Setting the band gap of C (diamond) through the biaxial strain in the plane normal to [111]

We search for the biaxial strain in the plane normal to [111] that brings the band gap of C (diamond) to 4.27 eV ± 0.01 eV. All runs use r2SCAN in the unnamed plane-wave code. The available settings are 0, +0.42, +0.83, +1.25, +1.67 and +2.5 %. No other settings can be run.

A first calculation at 0 % yields 4.36 eV.

The starting setting was at the edge of the range, and its value is too high. So the search can only move one way. Next is +1.25 %, with a result of 4.30 eV.

A straight line through the last two runs reaches the target at about +1.88 %. The nearest available setting is +1.67 %. It gives 4.27 eV.

This is within the tolerance, so the search ends.